Calculations with LAK in VASP 6.6.1 are used to find out at which strain along [100] under uniaxial stress the density of Pb2TeS (P4/mmm) equals 7.260 g/cm³, within 0.005 g/cm³. Only the following settings are available for runs: -1.5, -0.75, 0, +0.75 and +1.5 %.

Starting at -0.75 %, we find 7.236 g/cm³.

The value so far is too low. Since stretching a crystal usually lowers its density, the next setting should be -1.5 %. The run at -1.5 % gives 7.260 g/cm³. Since this is within the tolerance, the search is finished after two runs.